The question is what biaxial strain in the (0001) plane brings the density of Pb3SeS2 (P-3m1) to 7.968 g/cm³, give or take 0.010 g/cm³. It is settled by PBEsol calculations in VASP 6.6.1. Runs are possible only at -3, -2, -1 and 0 %.

First run at -3 %: the result is 8.200 g/cm³. The value so far is too high. Since stretching a crystal usually lowers its density, the next setting is -2 %, on the side this points to. It gives 8.118 g/cm³. A straight line through the last two runs reaches the target at about -0.2 %. The nearest available setting, 0 %, gives 7.964 g/cm³. That is within the tolerance, so the search ends here.